For Zr2Hf4C3N3 (Cm), the biaxial strain in the (010) plane is changed until the mean nearest-neighbour distance is 2.2312 Å, within 0.0030 Å. All runs are done with MACE-MPA-0 in MACE. Only the values -2.4, -1.2, 0, +1.2 and +2.4 % can be sampled in the calculations.

The search begins at 0 %, which gives 2.2677 Å. The value so far is too high. We know that stretching a crystal usually moves its atoms apart. The next run therefore used -2.4 %. It gave 2.2309 Å. This result lies close enough to the target of 2.2312 Å. The search stops after two runs. Between the runs, an interpolation puts the exact value of 2.2312 Å at about -2.38 %.